# CaS (rock salt): pressure required for a given transverse speed of sound

Problem: at which pressure does the transverse speed of sound of CaS (rock salt) reach 3.960 km/s, within 0.006 km/s? Calculations with PBEsol in Quantum ESPRESSO answer this. Runs can be carried out at 0, 1, 2 and 4 GPa and at no other setting.

The first run, at 2 GPa, gives 4.032 km/s. Too high, direction unknown. Second run at 4 GPa: 4.088 km/s.

A line through the last two points meets the target at about -0.6 GPa. The run at 0 GPa, the nearest setting, yields 3.963 km/s. This meets the target 3.960 km/s within the tolerance. The search ends, having taken three runs.